Runs with PBEsol+D3(BJ) in GPAW are used to find the share of P replaced by As at which AlGa2In2P5 (Cm) has an effective hole mass of 0.102 mₑ, to within 0.007 mₑ. The geometries were taken from an earlier relaxation with PBEsol. Calculations are available only at the following settings: 0, 40, 60 and 80 %.

The first run, at 80 %, gives 0.089 mₑ. The first run was made at a setting at one end of the range, and its value was too low, so only settings on one side remain. The next run therefore uses 40 %, which gives 0.157 mₑ. Since the target falls between the values at 40 % and 80 %, 60 % is tried next. It gives 0.123 mₑ. Here the search finishes with no setting inside the tolerance. The results for 60 % and 80 %, which sit next to each other among the available settings, bracket the target of 0.102 mₑ. The nearest result is that of 80 %, 0.089 mₑ, and a linear estimate puts the target at about 72 %.

All of the runs mentioned so far are collected below, in the sequence in which they were made.

```
share replaced (%)  hole mass (mₑ)
80                           0.089
40                           0.157
60                           0.123
```